Using PBEsol in SIESTA, I search for the share of Ti replaced by Hf at which the density of states near the Fermi level of TiS (WC type) equals 0.126 states/eV per atom, within 0.010 states/eV per atom. The geometries were fixed in advance by a relaxation with r2SCAN, and these calculations used them as they were. For this question, I am limited to 0, 12.5, 50, 75 and 100 %.

I begin at 12.5 %, which gives 0.331 states/eV per atom. Since the result lies above the target and one run says nothing about the direction, I add a run at 75 %, which gives 0.187 states/eV per atom. Going in the same direction, I try 100 % next, since the last step did not go far enough. It gives 0.121 states/eV per atom. With this I have reached 0.126 states/eV per atom within the tolerance, after three runs in all. Interpolating between the runs, I would reach exactly 0.126 states/eV per atom at about 98.1 %.